### Finding a target minimum direct gap among crystals of space group Imm2

Target: a minimum direct gap of 0.497 eV, within 0.060 eV, among 15 crystals of space group Imm2. Calculations are r2SCAN in VASP 6.6.1, one candidate per run. All geometries come from an earlier relaxation with LDA.

Known beforehand for all candidates: the mean atomic mass, as follows.

```
candidate    mean atomic mass (u)
P3N5                        20.37
Sc2GeTe2Se2                 82.24
WMo2TeO12                   43.46
Ga3PN2                      44.69
TaNbN2                      75.47
YScAlN3                     33.81
GaIn2P3                     65.38
CsLuNiO3                    69.09
Ga2InSb3                   103.26
Sc2GeTe3Se                  89.19
Si4GeSn5                    77.85
In3As2P                     87.55
Ga2InP3                     57.86
B3PN2                       15.24
GaIn2AsP2                   72.71
```

Previous results for crystals of space group Imm2 link a higher mean atomic mass with a smaller minimum direct gap in most cases, and I choose the next candidate with that in mind.

Candidate 1 is Si4GeSn5. Result: 0.976 eV. Above target. Next candidate: Sc2GeTe3Se, mean atomic mass 89.19 u, which is higher. It gives 0.488 eV. That matches 0.497 eV within tolerance, so I have my crystal.